Finding the biaxial strain in the (0001) plane at which Co3Ru (R-3m) reaches a wanted mean nearest-neighbour distance

Problem: at which biaxial strain in the (0001) plane does the mean nearest-neighbour distance of Co3Ru (R-3m) reach 2.495 Å, within 0.001 Å? I answer this with SevenNet-l3i5 calculations in SevenNet. The settings available to me are -3, -2, -1 and 0 %, and nothing in between.

At -3 % I obtain 2.475 Å.

-1 % is the next setting I try, because the value is too low and stretching a crystal usually moves its atoms apart. It yields 2.495 Å. That is close enough to the target of 2.495 Å, and I stop.